## Controlling the volume per atom of AlB2N3 (P-4m2) with the biaxial strain in the (001) plane

The question here is at which biaxial strain in the (001) plane the volume per atom of AlB2N3 (P-4m2) comes to 7.31 Å³, to within 0.01 Å³. Calculations with PET-OMAD-S in UPET 0.3.1 are used to find it. Calculations can be run only at the settings 0, +0.5, +1 and +1.5 %.

The first run, at 0 %, gives 7.25 Å³. We know that stretching a crystal usually gives it more volume. With the current value too low, this points to +0.5 % as the next setting, and the run there gives 7.31 Å³. This is within the tolerance, so the search ends here.